A change in volume per atom of -1.92 %, within 0.10 %, is sought among 12 point defects in crystals that contain niobium, calculating the candidates one by one with r2SCAN in the unnamed plane-wave code. The table below lists the distance to the site's neighbours of every candidate, taken from earlier calculations.

```
candidate,crystal structure,defect,mean distance to neighbours (Å)
Ta2Nb4C3,Cm,"Mo-doped, cell of 27 atoms",2.1621
LaNbO4,I4_1/a,10% Ce,2.4897
Li2TaNbO6,R3,"Zr-doped, cell of 40 atoms",2.0882
Ta2NbW5,P2/m,25% Hf,2.8163
Nb2C,CdI2 type,"O-doped, cell of 27 atoms",2.2315
Nb3Te,Pm-3n,25% Se,2.9020
Ba2NbGaO6,P4/mmm,"N-doped, cell of 40 atoms",2.0092
LiNbO3,R3c,"Gd-doped, cell of 40 atoms",2.2252
NbIr3,Cu3Au type,8.33% Co,2.7155
TaNb3Al12,P2/m,"Ni-doped, cell of 32 atoms",2.7845
Nb,bcc,"Pd-doped, cell of 32 atoms",2.8590
NbN,WC type,"Sn-doped, cell of 36 atoms",2.3657
```

For point defects in crystals that contain niobium, earlier results show that a larger distance to the site's neighbours mostly goes with a smaller change in volume per atom, and this guides the choice. For LaNbO4 with 10% Ce, the first candidate, the change in volume per atom comes out as -0.26 %. Too high. Moving to a larger distance to the site's neighbours, the next candidate is Nb3Te with 25% Se (2.9020 Å), which gives -1.86 %. With this value inside the tolerance, the search is complete after two runs.